# Matching a required electron affinity among films with (110) faces

Here the task is to find, among 12 films with (110) faces, a crystal with an electron affinity of 2.613 eV, within 0.100 eV. The electron affinity is calculated in VASP with LAK, candidate by candidate. The crystal structures had been relaxed beforehand with PBEsol. The table below lists the band gap of each candidate, taken from calculations made earlier.

```
candidate     crystal structure                     film  band gap (eV)
GaSb(110)           zinc blende                    8.6 Å           0.80
TiSiO4(110)                Imm2                    4.9 Å           0.74
NaCl(110)             rock salt                   15.8 Å           5.18
Si2N2O(110)                   –    9 Å, N at the surface           4.31
Pb2SeS(110)              P4/mmm                   12.0 Å           1.55
BN(110)             zinc blende                    5.1 Å           3.42
AlIn2N3(110)                  –  11 Å, Al at the surface           0.76
SiGe(110)           zinc blende         21.5 Å, H-capped           1.32
RbCl(110)             CsCl type                    8.2 Å           5.03
SiC(110)            zinc blende         20.0 Å, H-capped           2.36
ScInN2(110)              P4/mmm                   11.4 Å           0.69
TiO2(110)              I4_1/amd                    6.7 Å           2.73
```

Earlier results for films with (110) faces show that those with a larger band gap mostly have a smaller electron affinity. This relation guides the choice among the candidates.

1. For TiSiO4(110), the first candidate, the calculated electron affinity is 5.650 eV.
2. Since the value is too high, RbCl(110) is chosen next for its larger band gap of 5.03 eV. It yields 0.803 eV.
3. The last two results, joined by a straight line, point to a band gap of about 3.43 eV. The next candidate is BN(110), whose band gap of 3.42 eV comes closest, and it gives 3.352 eV.
4. A straight line through the last two results suggests a band gap near 3.89 eV. Si2N2O(110), at 4.31 eV, is the nearest remaining candidate and yields 2.673 eV.

The value matches 2.613 eV within the tolerance, so this is the crystal sought.